The question was which biaxial strain in the (001) plane gave SrPb3 (Cu3Au type) a volume per atom of 31.4 Å³, within 0.1 Å³. It was answered with calculations using SevenNet-0 in SevenNet. Calculations could be carried out only at -3, -2, -1 and 0 %.

At 0 %, the first run gave 32.0 Å³. Because stretching a crystal usually gives it more volume, a result that was too high indicated which side to search next. The workflow ran -2 % and obtained 31.6 Å³.

From the last two runs, a linear estimate placed the target near -3.0 %. The nearest available setting, -3 %, gave 31.4 Å³. This met the tolerance, and no further runs were needed. In total, three runs were made.